GaInO3 (C2/m): adjusting biaxial strain in the (001) plane to reach a chosen mean nearest-neighbour distance

At which biaxial strain in the (001) plane does GaInO3 (C2/m) have a mean nearest-neighbour distance of 1.9213 Å, within 0.0005 Å? We answer this question with PET-OMat-S calculations in UPET. For this question, the available settings are -0.8, 0, +0.8 and +1.6 %, and we cannot compute any values in between.

At 0 %, our first run yields 1.9245 Å.

So far the result is too high. We know that stretching a crystal usually moves its atoms apart. This points to −0.8 %, which yields 1.9211 Å.

This meets the target of 1.9213 Å within the tolerance, and the search finishes after two runs.

Interpolation between the runs places the exact value of 1.9213 Å at about −0.753 %.